The aim is to find, among 8 crystals that contain titanium, one with a density of states near the Fermi level of 0.605 states/eV per atom within 0.010 states/eV per atom. Candidates are calculated one at a time with PBEsol in Quantum ESPRESSO.

Earlier calculations give the volume per atom of each candidate, listed below.

```
candidate  structure  volume per atom (Å³)
TiVSi2          Cmmm                13.364
HfTiWN3         Imm2                10.236
Ba2ScTiO6      Fm-3m                13.370
Ti2GaN      P6_3/mmc                12.647
Ti2NbCN2        P3m1                 9.900
TiIrSi2       Pmc2_1                13.911
TiB2          P6/mmm                 8.375
ZrTi3N4         R-3m                 9.913
```

The choice is guided by earlier results for crystals that contain titanium: in these, a larger volume per atom mostly accompanies a higher density of states near the Fermi level.

Starting with Ti2NbCN2, the result is 0.376 states/eV per atom.

The result falls short of the target, so the search turns to a larger volume per atom. With Ti2GaN, whose volume per atom is 12.647 Å³, the value is 0.408 states/eV per atom.

Since the result is too low, TiIrSi2 is chosen next for its larger volume per atom of 13.911 Å³. The result is 0.611 states/eV per atom.

This lies within the tolerance of the target, and the crystal is the one looked for. The search ends after three runs.